# Finding the strain along [100] under uniaxial stress that gives HfTi (Pmm2) a chosen mean nearest-neighbour distance

At which strain along [100] under uniaxial stress does the mean nearest-neighbour distance of HfTi (Pmm2) reach 2.794 Å, within 0.001 Å? This section answers the question with PBEsol calculations in GPAW 26.7.0. You may choose only among -1, 0, +1 and +2 %, since no other settings can be run.

As a starting point, we take 0 %. The result is 2.791 Å.

To correct a value that is too low, we use the fact that stretching a crystal usually moves its atoms apart. This leads to +1 %, and the run gives 2.796 Å.

No available setting meets the tolerance. The neighbouring settings 0 % and +1 % give results on either side of 2.794 Å, and of these +1 % comes closest with 2.796 Å. Interpolating linearly between them, the target would be reached at about +0.6 %.